## Adjustment of biaxial strain in the (001) plane to reach the required in-plane stress of TiSiC2 (Cm)

The task is to determine the biaxial strain in the (001) plane that brings the in-plane stress of TiSiC2 (Cm) to 2.9 GPa within 0.5 GPa. All runs use PBE in the unnamed code. Only the settings -1.6, -0.8, +0.8 and +1.6 % can be run.

At -0.8 %, the first result is -2.7 GPa. Value so far: too low. Known behaviour: more stretching needs more tensile stress. Next setting: +0.8 %, result 2.6 GPa. The result meets the target of 2.9 GPa within tolerance. The search ends after two runs.